### Tuning the mean nearest-neighbour distance of Ga2CdSe4 (I-4) by biaxial strain in the (110) plane

At which biaxial strain in the (110) plane does the mean nearest-neighbour distance of Ga2CdSe4 (I-4) come to 2.4947 Å, to within 0.0005 Å? Calculations with PET-OMat-S in UPET are used to find out. Settings other than -0.75, 0, +0.75 and +1.5 % cannot be run.

Run 1 at 0 % gives 2.4905 Å. The current result is too low. Since stretching a crystal usually moves its atoms apart, the next run uses +0.75 %, on the side this indicates. It gives 2.4926 Å. A linear estimate from the last two points puts the target near +1.50 %. The run at +1.5 %, the closest available setting, gives 2.4949 Å. The result is within the tolerance, so no further runs are needed. Total: three runs.